Which of 11 crystals that contain indium reaches a formation energy of -0.184 eV/atom, within 0.040 eV/atom? To answer this, I computed the formation energy of one candidate at a time with LDA in SIESTA. I list below the mean atomic mass of each candidate, which is known in advance.

| candidate | mean atomic mass (u) |
|---|---|
| InTlAs2 (P4/mmm) | 117.3 |
| CsRbInAgCl6 (F-43m) | 65.4 |
| In4As3P (Cm) | 89.4 |
| Al2In6Sb2As5P (Imm2) | 87.0 |
| InAg5SbO6 (P312) | 67.1 |
| GaInSbAs (P3m1) | 95.3 |
| InAg5 (Pmm2) | 109.0 |
| InAgSe2 (I4_1/amd) | 95.2 |
| AlGaIn2Sb4 (Cm) | 101.7 |
| In4SbN3 (Pmm2) | 77.9 |
| InTe (P6_3/mmc) | 121.2 |

The choice of candidates was guided by earlier results for crystals that contain indium, in which a higher mean atomic mass was mostly accompanied by a higher formation energy.

The first candidate was CsRbInAgCl6, for which I obtained a formation energy of -1.778 eV/atom. Since the result is below the target, the next candidate was InTe, with a higher mean atomic mass of 121.2 u. This gave -0.169 eV/atom. With this result inside the tolerance, I identified this crystal as the one sought.